Finding a crystal with a given surface energy among films that contain tin

In this example we search 13 films that contain tin for a surface energy of 1.180 J/m², allowing 0.030 J/m², and we calculate the surface energy of one candidate at a time with WC in SIESTA. From earlier calculations we already know the mean nearest-neighbour distance of each candidate, as listed in the following table.

| candidate | crystal structure | film | mean nearest-neighbour distance (Å) |
|---|---|---|---|
| Sn2Sb2Se5(010) | Cm | 5.9 Å | 2.67 |
| CuAuSn2(10-10) | P-3m1 | 7.3 Å | 2.65 |
| SnPbSeS(11-20) | R3m | 12.6 Å | 2.73 |
| ZnSnTeC(11-20) | R3m | 3.8 Å | 2.16 |
| SnS(110) | Pnma | 5.6 Å | 2.56 |
| CuSn4(110) | Ccce | 11.1 Å | 2.68 |
| SnO2(001) | rutile | 4.8 Å | 2.00 |
| Sr2SnO4(110) | Cmce | 7.8 Å | 2.13 |
| SnS2(110) | I-42d | 13.6 Å | 2.40 |
| CdSn2Te3(10-10) | P-3m1 | 7.8 Å | 2.92 |
| MgSnN2(11-20) | P-6m2 | 3.7 Å | 2.11 |
| Cu2SnTe3(010) | Imm2 | 19.3 Å | 2.59 |
| Ge4SnTe4S(11-20) | R3m | 4.2 Å | 2.71 |

Earlier results for films that contain tin show that those with a larger mean nearest-neighbour distance mostly have a lower surface energy, and this guides our choice among the candidates. The search opens with ZnSnTeC(11-20), whose calculated surface energy is 0.522 J/m². As the last result is too low, we pick SnO2(001), whose mean nearest-neighbour distance of 2.00 Å is smaller, and find 2.128 J/m². A linear estimate from the last two results places the target near a mean nearest-neighbour distance of 2.09 Å. Among those left, MgSnN2(11-20) comes closest with 2.11 Å, and the calculation gives 1.163 J/m². The calculation for MgSnN2(11-20) gives 1.163 J/m², which meets the target, so the search ends after three runs.